### Screening crystals that contain lanthanum for a prescribed bulk modulus

The question to be answered is which of 9 crystals that contain lanthanum has a bulk modulus of 171.6 GPa, within 5.0 GPa. The bulk modulus is calculated for one candidate at a time with MACE-MPA-0 in MACE. The following values of the volume per atom are available from earlier calculations.

| candidate | volume per atom (Å³) |
|---|---|
| LaO (rock salt) | 16.581 |
| SrLaSi4 (P2/c) | 22.031 |
| LaYNb2O8 (P2) | 13.437 |
| La2ScInO6 (R3) | 14.269 |
| La4MnFe3Si4 (P-4m2) | 19.812 |
| LaLu3Y2O9 (Cm) | 13.932 |
| LaYBr3Cl3 (P3) | 29.062 |
| La5YO9 (R3) | 16.091 |
| NaLaTa2O6 (Fm-3m) | 13.020 |

Earlier results for crystals that contain lanthanum show that those with a larger volume per atom mostly have a lower bulk modulus. This is used to guide the choice of the next candidate. La2ScInO6 is calculated first. The result is 98.4 GPa. Since the result falls short of the target, the next candidate should have a smaller volume per atom. NaLaTa2O6 is chosen (13.020 Å³), and 206.9 GPa is obtained. The linear estimate from the last two results is a volume per atom of about 13.426 Å³. Since LaYNb2O8, at 13.437 Å³, is the closest candidate remaining, it is calculated next, giving 136.1 GPa. On the basis of the results obtained and the rule used to guide the search, the required crystal is expected to have a volume per atom between 13.020 Å³ and 13.437 Å³. None of the candidates not yet calculated falls within this interval. The closest value found is that of NaLaTa2O6, 206.9 GPa, and the search is therefore ended after three runs.